Goal: a band gap of 3.600 eV (within 0.050 eV) for La2Hf2O7 (Fd-3m), reached by changing the share of Hf replaced by Ti. Calculations were done with r2SCAN in VASP 6.6.1. The crystal structures had been relaxed with PBEsol before these calculations. Only the settings 0, 25, 50, 75 and 100 % were available for the runs.

Starting at 25 %, we obtained 3.782 eV. The value was above the target. Since the direction was not yet known, we tried 75 % next and got 3.460 eV. A linear estimate from the last two runs gave about 53 %. At 50 %, the nearest available setting, the result was 3.581 eV. With that, the target was met and the search was closed.